We look for a crystal with an effective hole mass of 2.33 mₑ, allowing 0.09 mₑ, among 10 crystals of three elements. One candidate at a time is calculated with WC in GPAW 26.7.0. The crystal structures were relaxed beforehand with PBEsol, a different method from the one used for the values here.

The table below lists the band gap of each candidate, taken from earlier calculations.

```
candidate  structure  band gap (eV)
Cd6SeS5         P3m1            0.6
ZnPb2Se3        P3m1            0.6
NbBiO4      I4_1/amd            2.7
MgZn2Se3        P3m1            1.4
HfTi3O8         Cmmm            2.0
LiNO3           R-3c            3.1
Si3GeO8           C2            4.9
CdGeO3          R-3c            1.1
ZnBe2N2        P-3m1            3.2
Ga5AsP4          I-4            1.4
```

Earlier data on crystals of three elements show a tendency that helps here. Those with a larger band gap mostly also have a larger effective hole mass, and the next candidate is chosen accordingly. The first calculation, for MgZn2Se3, gives an effective hole mass of 0.28 mₑ. Because this is too low, we try ZnBe2N2, which has a larger band gap (3.2 eV), and obtain 0.63 mₑ. The result falls short, and the next choice is Si3GeO8, whose band gap of 4.9 eV is larger. It yields 2.34 mₑ. This crystal is the one that was looked for, so the search ends here.